Our task is to find, among 11 crystals that contain nitrogen, a crystal whose Young's modulus is 207.05 GPa, within 6.00 GPa. We use CHGNet 0.3.0 in the chgnet package and calculate one candidate after another. Earlier calculations give us the volume per atom of every candidate, listed here:

\begin{tabular}{lrr}
\hline
candidate & structure & volume per atom (Å³) \\
\hline
VPbNO2 & P4/mmm & 11.967 \\
NbPbNO2 & P4/mmm & 13.844 \\
Y2AlN3 & Immm & 12.923 \\
GaIn3N4 & R3m & 14.995 \\
MgBe2N2 & P-3m1 & 7.736 \\
ReMoN2O2 & Pc & 10.676 \\
AlN & rock salt & 8.396 \\
Sc2AlN3 & Immm & 10.504 \\
InN & rock salt & 13.197 \\
ScN & rock salt & 11.564 \\
Ta3SbN4O4 & Cm & 13.927 \\
\hline
\end{tabular}

For crystals that contain nitrogen, a larger volume per atom mostly goes with a lower Young's modulus, as earlier results show. That helps us decide which candidate to try.

The first candidate is AlN, which gives 336.91 GPa. The value is above the target. We move to a larger volume per atom and pick VPbNO2, with 11.967 Å³, which gives 185.95 GPa. The linear estimate from the last two results is a volume per atom of about 11.468 Å³. Among those left, ScN is nearest at 11.564 Å³, and its result is 177.50 GPa. The value for ScN went the wrong way, even though its volume per atom suggested otherwise. So the volume per atom is not all that counts, and we continue. To bring the value up, we go to a crystal with a smaller volume per atom: ReMoN2O2, at 10.676 Å³. This gives 135.54 GPa. Here the rule of thumb fails, since ReMoN2O2 gives a value further from the target. The volume per atom is not all that matters, so we keep searching. To bring the value up, we go to a crystal with a smaller volume per atom: Sc2AlN3, at 10.504 Å³. This gives 204.35 GPa. Sc2AlN3 meets the target with 204.35 GPa, after five runs.